# Tuning the band gap of GeSn3O4 (C2/m) by pressure

Calculations with rev-vdW-DF2 in CP2K were used to determine at which pressure the band gap of GeSn3O4 (C2/m) came to 1.54 eV, within 0.02 eV. Runs could be performed only at 0, 1.5, 3, 4.5 and 6 GPa.

At 0 GPa, the first run gave 1.68 eV.

Since the first run was at the limit of the range and gave too high a value, every remaining candidate lay on one side of it. The following run used 3 GPa and returned 1.49 eV.

The runs at 0 GPa and 3 GPa lay on either side of the target, so 1.5 GPa was tried next. The result was 1.57 eV.

Although the target of 1.54 eV fell between the results for the neighbouring settings 1.5 GPa and 3 GPa, both missed it by more than the tolerance. The best of them was 1.5 GPa, which gave 1.57 eV. A linear estimate put the target at about 2.1 GPa.